### Searching crystals of space group P-3m1 for a target formation energy

The search asks which of 13 crystals of space group P-3m1 has a formation energy of −1.482 eV/atom, within 0.050 eV/atom. The formation energy is calculated with SevenNet-l3i5 in SevenNet 0.13.0, one candidate at a time. For every candidate, the mean atomic mass is known in advance and is listed in the following table.

| candidate | mean atomic mass (u) |
|---|---|
| Zr2NbN3 | 53 |
| CoCu2Pd3Sn6 | 101 |
| ZrAlWC | 79 |
| Ba3Zr2TiO9 | 52 |
| RbAgBr2 | 88 |
| Mg3P2 | 27 |
| TiMoN2 | 43 |
| Zr3Mo3Si2C4 | 55 |
| TaMo2N3 | 69 |
| Pt2Si3 | 95 |
| CoCu2Ag3Sn6 | 102 |
| Ca2ZrVS6 | 41 |
| CoAuAs2 | 101 |

Since earlier results for crystals of space group P-3m1 show that those with a higher mean atomic mass mostly also have a higher formation energy, the mean atomic mass served as a guide in choosing the next candidate. The search begins with CoAuAs2, and the calculation gives −0.154 eV/atom. Since the value lies above the target, the search moves to a lower mean atomic mass and takes Zr2NbN3 (53 u), which yields −1.454 eV/atom. This crystal is therefore the one the search was looking for, found after two runs.